### Screening crystals of space group Immm by density

We search among 13 crystals of space group Immm for one with a density of 4.143 g/cm³ within 0.400 g/cm³, computing one candidate after the other with PBE in VASP.

For each candidate, the mean atomic mass is already known:

| candidate | mean atomic mass (u) |
|---|---|
| KGa2 | 60 |
| GaB2 | 30 |
| Ta2NbN3 | 83 |
| OsTe | 159 |
| Cu | 64 |
| MgH2 | 9 |
| K | 39 |
| Cd3SnO | 94 |
| Be2Si | 15 |
| Zn | 65 |
| ZrB | 51 |
| Zr2SiC2 | 47 |
| MgReP3 | 61 |

Earlier results for crystals of space group Immm show that those with a higher mean atomic mass mostly have a higher density. We use this to guide the choice.

First we compute Cu and find a density of 8.779 g/cm³.

That is too high, so we take a crystal with a lower mean atomic mass: Be2Si, with 15 u. It gives 2.076 g/cm³.

A straight line through the last two results places the target at a mean atomic mass of about 30 u. Among the remaining candidates, GaB2 comes nearest, with 30 u, and gives 4.340 g/cm³.

The result satisfies the target 4.143 g/cm³, so the search ends here. It takes three runs.